The aim is to find the biaxial strain in the (0001) plane at which MoS2 (P6_3/mmc) has an effective electron mass of 0.59 mₑ, to within 0.01 mₑ. Calculations were carried out with LDA in CP2K. The setting may take the values -2, -1, 0 and +1 % and no others.

The first run, at 0 %, gives 0.55 mₑ.
This is below the target. Since a single run does not show which direction to take, a second run is made at +1 %, giving 0.59 mₑ.
This value meets the target within the tolerance, and the search is therefore complete.